The task is to find, among 10 crystals of space group Imm2, one with a shear modulus of 55.25 GPa ± 2.00 GPa. Candidates are calculated one by one with PET-OMat-S in UPET 0.3.1.

For each candidate, the mean nearest-neighbour distance is already known from earlier calculations. The values follow.

```
candidate	mean nearest-neighbour distance (Å)
CoNiMoSi6	2.3586
MgZn3CdSe5	2.5238
ZnHg2Te3	2.7494
Cd4HgTe5	2.8711
Al6CoNiRu	2.4630
Lu3CoPt2Bi3	2.7862
Si5Ge	2.3732
Zr2Ti2VN5	2.1565
Cs2MnFeS4	2.5092
NiPdIrSi6	2.3882
```

In crystals of space group Imm2, mean nearest-neighbour distance and shear modulus mostly move in opposite directions, according to earlier results. So a larger mean nearest-neighbour distance points to a lower shear modulus. This guides the choice.

The search starts with Cs2MnFeS4. The result is 6.49 GPa.

This is below the target. A candidate with a smaller mean nearest-neighbour distance is needed, and Zr2Ti2VN5 (2.1565 Å) is chosen. It gives 113.49 GPa.

A straight line through the last two results reaches the target at a mean nearest-neighbour distance near 2.3485 Å. The closest candidate still left is CoNiMoSi6 (2.3586 Å), which gives 54.26 GPa.

Its value meets the target of 55.25 GPa. This is the crystal that was looked for.